Using CP2K 2026.2 with LDA, 8 crystals of space group C222 that contain phosphorus are screened one at a time for a band gap of 1.216 eV, within 0.040 eV. The table below lists the mean nearest-neighbour distance of each candidate, taken from earlier calculations.

| candidate | mean nearest-neighbour distance (Å) |
|---|---|
| In6SbAsP4 | 2.5676 |
| AlGaIn4As2P4 | 2.4667 |
| Al6AsP5 | 2.3584 |
| Al4Ga2As4PN | 2.2205 |
| Ga6AsP5 | 2.3474 |
| Al5InP6 | 2.3635 |
| In6AsP5 | 2.5364 |
| Al6SbAs4P | 2.4255 |

Earlier results for crystals of space group C222 that contain phosphorus show that those with a larger mean nearest-neighbour distance mostly have a smaller band gap. This guides the choice of candidates. A first calculation for Al5InP6 returns 1.497 eV. The value is above target. A larger mean nearest-neighbour distance should help, so Al6SbAs4P (mean nearest-neighbour distance 2.4255 Å) was run next and gives 1.192 eV. That matches the target of 1.216 eV, and the search ends after two runs.